To find the pressure at which Cs2PbO3 (Cmc2_1) has a volume per atom of 20.46 Å³ within 0.08 Å³, runs at several settings are calculated with PBEsol in VASP. Calculations are available only at 0, 1, 2 and 4 GPa.

A first run at 0 GPa yields 22.16 Å³. So far the value is too high. It is known that pressure lowers the volume per atom, and this points to 1 GPa as the next setting. The calculation there gives 21.66 Å³. On a straight line through the last two runs, the target falls at roughly 3.4 GPa. The next run is therefore at 4 GPa, which gives 20.46 Å³. The result is within the tolerance, and with that the search is complete after three runs.